From a set of 11 films that contain copper, a crystal with a density of states near the Fermi level of 0.92 states/eV per atom, within 0.04 states/eV per atom, is to be found. For this, LDA calculations in SIESTA 5.4.2 are carried out on one candidate after another.

Values of the mean nearest-neighbour distance from earlier calculations are available for all candidates and are collected below.

```
candidate            crystal structure                     film  mean nearest-neighbour distance (Å)
In2Cu3(111)                          –  10 Å, In at the surface                                 2.50
Ni2Cu5(100)                       C2/m                    8.2 Å                                 2.41
Al4CuRu(100)                      I422                    6.0 Å                                 2.48
Ga2Cu(110)                           –  10 Å, Ga at the surface                                 2.46
InCu2Ag(001)                         –   9 Å, In at the surface                                 2.55
CuAg(001)                            –   9 Å, Ag at the surface                                 2.53
Zn3Cu3Si2(100)                       –   7 Å, Zn at the surface                                 2.47
Fe3Ni5Cu2(110)                       –   9 Å, Cu at the surface                                 2.40
Ni3Cu2Ru(11-20)                      –   7 Å, Ru at the surface                                 2.41
CoCu(11-20)                    WC type                    4.9 Å                                 2.32
Cu3Au3Pb2Sb4(10-10)                  –  11 Å, Pb at the surface                                 2.68
```

In earlier results for films that contain copper, the mean nearest-neighbour distances and densities of states near the Fermi level mostly move in opposite directions: a larger mean nearest-neighbour distance goes with a lower density of states near the Fermi level. The search draws on this.

The first calculation concerns CuAg(001). Its density of states near the Fermi level comes out at 0.27 states/eV per atom. This is below the target, so a crystal with a smaller mean nearest-neighbour distance is taken next. The choice is Fe3Ni5Cu2(110), whose mean nearest-neighbour distance is 2.40 Å, and it gives 0.82 states/eV per atom. Since the value falls short of the target, the next candidate should have a smaller mean nearest-neighbour distance. The calculation for CoCu(11-20), whose mean nearest-neighbour distance is 2.32 Å, gives 1.18 states/eV per atom. After three runs, the search ends without a crystal at the target of 0.92 states/eV per atom. The results obtained and the search rule place the expected mean nearest-neighbour distance between 2.32 Å and 2.40 Å, but no candidate that remains untested lies in that range. The nearest value was recorded for Fe3Ni5Cu2(110), at 0.82 states/eV per atom.